**Dependence of the density of YAl2 (cubic Laves) on pressure**

The search described here concerns the pressure at which the density of YAl2 (cubic Laves) attains 3.933 g/cm³, allowing a deviation of 0.004 g/cm³. It relies on calculations with r2SCAN, run in GPAW. Only the settings 0, 0.5, 1 and 2 GPa are accessible to calculation.

The first run, at 0 GPa, gives 3.921 g/cm³.
The result so far is too low. The relation that pressure raises the density determines the side on which the search continues, and the calculation at 1 GPa yields 3.966 g/cm³.
A linear estimate based on the last two results places the target near 0.27 GPa. The run is therefore made at 0.5 GPa, the closest available setting, and yields 3.943 g/cm³.
Between the neighbouring settings 0 GPa and 0.5 GPa the computed value passes through the target of 3.933 g/cm³, but neither calculation comes within the tolerance. The best available result is that of 0.5 GPa, at 3.943 g/cm³, while a linear estimate between the two places the target near 0.27 GPa.